The aim was to find which of 13 crystals that contain nitrogen had a band gap of 6.26 eV, within 0.20 eV. The band gap was calculated with B3LYP in VASP, one candidate at a time. Before these calculations, all structures had been relaxed using PBE. The table below gave the known mean atomic mass of each candidate.

| candidate | structure | mean atomic mass (u) |
|---|---|---|
| ScGaBN3 | P3m1 | 27.9 |
| AlIn5N6 | P3m1 | 57.1 |
| AlGaBN3 | P3m1 | 24.9 |
| Sc3InN4 | Pm-3m | 38.2 |
| ScN | zinc blende | 29.5 |
| Ti2N2O | Cmc2_1 | 27.9 |
| GaInN2 | P-4m2 | 53.1 |
| AlInN2O8 | C2 | 24.8 |
| ZnGeN2 | P3m1 | 41.5 |
| AlN | P6_3/mmc | 20.5 |
| ScBN2 | Pna2_1 | 20.9 |
| ScInN2 | Pna2_1 | 46.9 |
| ScAlN2O8 | C2 | 19.0 |

In earlier results for crystals that contain nitrogen, those with a higher mean atomic mass had mostly shown a smaller band gap. The candidates were selected on this basis.

The first candidate was GaInN2, with a band gap of 1.65 eV.

The value lay below the target. AlN, with a lower mean atomic mass of 20.5 u, was calculated next and gave 5.18 eV.

This was too low, so a crystal with a lower mean atomic mass came next: ScAlN2O8, with 19.0 u. It gave 6.15 eV.

This crystal was the one sought, and no further candidates were examined.